The aim was to find which of 9 crystals that contain platinum has a maximum atomic spin moment of 3.628 μB to within 0.070 μB. Candidates were calculated one after another with FLEUR at the PBEsol level. The crystal structures had been relaxed beforehand with PBE. Below, the density of states near the Fermi level known from earlier calculations is tabulated for each of the candidates.

| candidate | DOS within 0.2 eV of the Fermi level (states/eV per atom) |
|---|---|
| Ni2Pt (CdI2 type) | 1.64 |
| MnCoNi3Pt3 (P-4m2) | 1.06 |
| Fe3Co2Pt (P-3m1) | 1.10 |
| Fe2Ni5Pt3 (P4/mmm) | 1.15 |
| MnNiPdPt (Pmmm) | 0.94 |
| Fe5Pt2Os (Cmmm) | 1.22 |
| Fe3Ni5Pt2 (C2/m) | 1.14 |
| FeNi4Pd2Pt (P4mm) | 1.24 |
| CoNi6Pt (P4/mmm) | 1.49 |

Earlier results for crystals that contain platinum show that those with a higher density of states near the Fermi level mostly have a smaller maximum atomic spin moment. This trend was used to guide the choice of candidates. The search was started with Fe3Ni5Pt2, giving 2.794 μB. The value being below the target, the next candidate was MnNiPdPt, which has a lower density of states near the Fermi level (0.94 states/eV per atom). It gave 3.600 μB. Since this result lies within the tolerance, the search was concluded with this crystal.